### Screening of crystals of four elements for formation energy

Calculations with SevenNet-0 in SevenNet are used to search 12 crystals of four elements for a formation energy of -2.68 eV/atom, within 0.09 eV/atom. One candidate is calculated at a time.

The table below lists the known mean atomic mass for each candidate.

```json
[
  {"candidate": "MnFeCo3Ni3", "structure": "R-3m", "mean atomic mass (u)": 57.96},
  {"candidate": "Hf2SiGeO8", "structure": "P2/m", "mean atomic mass (u)": 48.81},
  {"candidate": "LaTiNO2", "structure": "Pmma", "mean atomic mass (u)": 46.56},
  {"candidate": "CaInAsSe", "structure": "R3m", "mean atomic mass (u)": 77.20},
  {"candidate": "AlGaCdS4", "structure": "P2", "mean atomic mass (u)": 48.19},
  {"candidate": "ScGeSbTe4", "structure": "Cccm", "mean atomic mass (u)": 107.11},
  {"candidate": "ScTaSn2O6", "structure": "P4/mmm", "mean atomic mass (u)": 55.93},
  {"candidate": "Rb2CdHgF6", "structure": "Fm-3m", "mean atomic mass (u)": 59.79},
  {"candidate": "MgZn2CdO4", "structure": "P3m1", "mean atomic mass (u)": 41.43},
  {"candidate": "Zn4TeSe2S", "structure": "P3m1", "mean atomic mass (u)": 72.39},
  {"candidate": "SmMn2AlAs", "structure": "I4mm", "mean atomic mass (u)": 72.43},
  {"candidate": "Zr2SiGeO8", "structure": "I-4", "mean atomic mass (u)": 34.26}
]
```

For crystals of four elements, earlier results indicate that the formation energy is mostly higher where the mean atomic mass is higher. This trend is used to select the next candidate.

The first candidate is ScGeSbTe4, whose formation energy comes out as -0.42 eV/atom.

Since the result exceeds the target, the next candidate should have a lower mean atomic mass. This is Rb2CdHgF6 (59.79 u), which gives -2.19 eV/atom.

From a straight line through the previous two results, the target should lie at a mean atomic mass of about 46.69 u. The nearest remaining crystal, LaTiNO2 at 46.56 u, gives -2.72 eV/atom.

This is the crystal in question, and no further candidates are examined.